Among 10 crystals that contain palladium, I look for one whose maximum atomic spin moment is 2.02 μB within 0.04 μB. Each candidate gets its own PBEsol calculation in Quantum ESPRESSO.

The density of states near the Fermi level of each candidate is known from earlier calculations and is listed below.

| candidate | DOS within 0.2 eV of the Fermi level (states/eV per atom) |
|---|---|
| FeCoPd (P-3m1) | 0.90 |
| FeNi6Pd (P4/mmm) | 1.13 |
| Co2Pd (Immm) | 1.11 |
| AlFePdRh (Pmmm) | 0.87 |
| Fe2CoPd (Cmcm) | 0.75 |
| Ni5Pd2 (C2/m) | 1.61 |
| CoNiPdPt (P4mm) | 1.10 |
| MnPdSi (P-62m) | 0.69 |
| Fe4Ni2PdPt (Pmm2) | 0.74 |
| Co2NiPd (P2_1/m) | 0.94 |

The choice follows what earlier results show for crystals that contain palladium, namely that the maximum atomic spin moment tends to fall as the density of states near the Fermi level rises. The first candidate is Fe4Ni2PdPt, with a maximum atomic spin moment of 2.87 μB. The result is above the target. Next is CoNiPdPt, with a higher density of states near the Fermi level of 1.10 states/eV per atom, which gives 2.00 μB. The result lies within the tolerance, so this crystal is the one sought.